# A search of crystals that contain arsenic for a target density

Our question is which of 9 crystals that contain arsenic has a density equal to 5.46 g/cm³, within a tolerance of 0.10 g/cm³. We answer it by calculating one candidate at a time, with GFN1-xTB in tblite 0.8.0. For every candidate the mean atomic mass is already known, as listed in the following table.

```
candidate    structure  mean atomic mass (u)
Al2Ga2AsP3        P3m1                    45
AlGa3As3P          R3m                    61
Al8AsP7             R3                    32
GaIn5As5N         P3m1                    86
Al2Ga4As3P3         P1                    54
Al4SbAs2P         P3m1                    51
GaAl3As4          Amm2                    56
Al8SbAs2P5         R3m                    40
Al7GaAs8            Pm                    54
```

Within crystals that contain arsenic, earlier results show that the density is mostly higher when the mean atomic mass is higher. This observation guides the choice that follows.

For the first run we choose Al7GaAs8, and obtain 4.05 g/cm³.

We are below the target, so we look for a higher mean atomic mass. The choice falls on GaIn5As5N, with 86 u, which gives 5.63 g/cm³.

The result lies above the target. We therefore turn to AlGa3As3P, which has a lower mean atomic mass of 61 u, and obtain 4.44 g/cm³.

At this point the search has no crystal to propose. With 5.46 g/cm³ as the goal, the results so far and the rule we followed indicate a mean atomic mass between 61 u and 86 u for the wanted crystal. None of the remaining candidates has a value in that range. For reference, the closest result was that of GaIn5As5N, at 5.63 g/cm³.